We ask at which biaxial strain in the (001) plane the volume per atom of MgHgS2 (P-4m2) reaches 25.11 Å³, within 0.03 Å³. We answer this with PBE calculations in VASP 6.6.1. Calculations are available only at -2, -1, 0, +1 and +2 %.

Our first run uses 0 % and returns 24.89 Å³. The current result is too low. It is known that stretching a crystal usually gives it more volume. This points to +1 %, which yields 25.01 Å³. A linear estimate from the last two runs points to about +1.8 %. We run the closest available setting, +2 %. This yields 25.12 Å³. The target is met at +2 %, with 25.12 Å³. The search used three runs in total.